The question was which pressure gave GePbO2 (Cm) a band gap of 1.117 eV, within 0.020 eV. It was answered with calculations using rev-vdW-DF2 in VASP. The set of settings at which runs could be made was restricted to 0, 2, 4 and 8 GPa.

The search began at 0 GPa, which gave 1.497 eV. A value that was too high came from the first run, which had used the setting at the end of the range. The search therefore continued with 2 GPa on the only side left, and this run gave 1.360 eV. From the last two runs, a linear estimate placed the target near 5.5 GPa. The nearest available setting, 4 GPa, gave 1.255 eV. A linear estimate from the last two runs put the target at about 6.6 GPa, so the next run was made at the nearest available setting, 8 GPa. It gave 1.114 eV. With the result within the tolerance around the target of 1.117 eV, the search was complete after four runs.